### Determination of the biaxial strain in the (001) plane at which C (diamond) attains a specified strain normal to the plane

The aim is to find the biaxial strain in the (001) plane at which C (diamond) has a strain normal to the plane of −0.416 %, to within 0.040 %. Calculations were performed with WC using SIESTA. Results exist for the settings -1.6, -0.8, +0.8 and +1.6 % only. Intermediate settings were not computed.

The first run, at +0.8 %, gives −0.212 %.

As a crystal that is stretched in a plane usually gets thinner across it, and the value obtained so far was too high, the search continued with +1.6 %. The result was −0.418 %.

The result is close enough to −0.416 %, so no further runs are needed. The search took two runs.